There are 10 candidates, all crystals that contain molybdenum. The goal is a maximum zone-centre phonon frequency without LO shift of 347.53 cm⁻¹, with a tolerance of 20.00 cm⁻¹. Calculations use PBEsol in the unnamed code, one crystal at a time.

The mean nearest-neighbour distance of every candidate is known from earlier calculations. It is listed below.

```
candidate  structure  mean nearest-neighbour distance (Å)
AlRu2Mo3      P4/mmm                               2.6939
TiMoSi          P3m1                               2.5326
AlWMoC          P3m1                               2.3070
Ti3Al2Mo3        R32                               2.5475
NbVMo2         F-43m                               2.7026
Ta4WMo5       P4/mmm                               2.7502
VMoC            P3m1                               2.0378
CuIrMo2         P4mm                               2.6219
AgMo          P4/mmm                               2.6405
Mo2SbP         P-6m2                               2.5140
```

Earlier results cover crystals that contain molybdenum. In these, the maximum zone-centre phonon frequency without LO shift is mostly lower where the mean nearest-neighbour distance is larger. The search uses this as a guide. NbVMo2 is calculated first. It gives 282.39 cm⁻¹. The result falls short of the target. So the search moves to a smaller mean nearest-neighbour distance, picking AgMo (2.6405 Å). The result is 211.64 cm⁻¹. The result for AgMo moved away from the target. This goes against the rule of thumb. The mean nearest-neighbour distance alone does not decide the outcome. The next candidate, Mo2SbP, has a smaller mean nearest-neighbour distance, namely 2.5140 Å, since the last result was too low. Its value is 408.71 cm⁻¹. Fitting a straight line to the last two points gives a mean nearest-neighbour distance of about 2.5533 Å. Ti3Al2Mo3, at 2.5475 Å, is the nearest match left. It yields 336.76 cm⁻¹. This is the crystal sought. The search ends.